**Screening films that contain tin by ionisation energy**

Among 12 films that contain tin, we seek one whose ionisation energy is 3.49 eV within 0.10 eV, calculating candidates one by one with r2SCAN in the unnamed plane-wave code.

The table below lists the band gap of each candidate, taken from calculations carried out previously.

```
candidate,crystal structure,film,band gap (eV)
SnO2(0001),P3_221,10.4 Å,2.34
NaSnP(11-20),P6_3mc,9.8 Å,0.34
Si3Ge2SnC2(11-20),P3m1,3.6 Å,1.16
Si3Sn(100),C2/m,"6.6 Å, H-capped",1.40
Ag2SnSeS2(100),Cmc2_1,12.2 Å,1.20
Mg2SnS3(010),Immm,13.7 Å,1.26
ThPdSn(110),half-Heusler,9.5 Å,0.24
GeSnSeS(11-20),R3m,6.0 Å,0.99
SiSn(10-10),wurtzite,"7.3 Å, H-capped",1.19
SnPb2Se3(100),Immm,8.5 Å,1.18
CaSnO3(11-20),R-3,5.5 Å,2.82
Sr2ZrSnO6(100),P4/mbm,11.6 Å,2.96
```

Among films that contain tin, a larger band gap has generally gone together with a higher ionisation energy in earlier results. The search makes use of this.

1. The first candidate is Ag2SnSeS2(100), whose ionisation energy comes out at 5.59 eV.
2. This is too high, so a crystal with a smaller band gap is taken next: ThPdSn(110), whose band gap is 0.24 eV. It gives 3.53 eV.

The target of 3.49 eV is matched to within the tolerance, and the search among the crystals stops here.